Which biaxial strain in the (100) plane gives As3N5 (Imm2) a strain normal to the plane of -0.180 % within 0.020 %? Runs with r2SCAN+rVV10 in VASP 6.6.1 answer this. Of all settings, only -2.4, -1.2, +1.2 and +2.4 % can be used for runs.

Starting at -2.4 %, the result is 0.271 %.
The result is too high, and a crystal that is stretched in a plane usually gets thinner across it. The search therefore continues with +1.2 %, giving -0.098 %.
A straight line through the last two runs reaches the target at about +2.0 %. The nearest available setting, +2.4 %, gives -0.172 %.
That matches -0.180 % within tolerance, and the search stops here, after three runs.